## Target formation energy: a search among crystals of space group P-1

The question is which of 13 crystals of space group P-1 has a formation energy of -2.172 eV/atom, within 0.100 eV/atom. We calculate the formation energy one candidate at a time with PBE in VASP.

Here is the volume per atom of each candidate, taken from earlier calculations:

```json
[
  {"candidate": "SrAs2H4O8", "volume per atom (Å³)": 12.4},
  {"candidate": "CoCuP4", "volume per atom (Å³)": 14.7},
  {"candidate": "HfSiSn2O8", "volume per atom (Å³)": 10.5},
  {"candidate": "Cr3SnAs7", "volume per atom (Å³)": 21.9},
  {"candidate": "Al6Co2Mo3", "volume per atom (Å³)": 14.3},
  {"candidate": "ZrTi2GeO8", "volume per atom (Å³)": 11.0},
  {"candidate": "TaNb2VO8", "volume per atom (Å³)": 11.7},
  {"candidate": "ScInN2", "volume per atom (Å³)": 12.3},
  {"candidate": "Na4SnO4", "volume per atom (Å³)": 15.6},
  {"candidate": "CuWS4", "volume per atom (Å³)": 19.4},
  {"candidate": "ZnCdPt2F12", "volume per atom (Å³)": 14.1},
  {"candidate": "AgGeF6", "volume per atom (Å³)": 14.4},
  {"candidate": "ZrHfTi2O8", "volume per atom (Å³)": 11.8}
]
```

Earlier work on crystals of space group P-1 gives a useful rule of thumb: larger volume per atom, mostly higher formation energy. That is what steers the next pick. For the first candidate, ScInN2, the formation energy is -0.754 eV/atom. The result is above target, so a smaller volume per atom is called for. HfSiSn2O8 has 10.5 Å³ and comes out at -2.181 eV/atom. That matches the target of -2.172 eV/atom, and the search ends with this crystal.